We look for the biaxial strain in the (0001) plane at which Ba3Ta2CdO9 (P-3m1) has a volume per atom of 15.19 Å³, within 0.02 Å³. All runs use SevenNet-0 in SevenNet. The available settings are limited to -0.75, 0, +0.75 and +1.5 %.

Starting at 0 % gives 15.05 Å³.

The value so far is too low. Since stretching a crystal usually gives it more volume, the next run used +0.75 %, which gave 15.18 Å³.

That lies within tolerance of the target of 15.19 Å³. The search ends after two runs.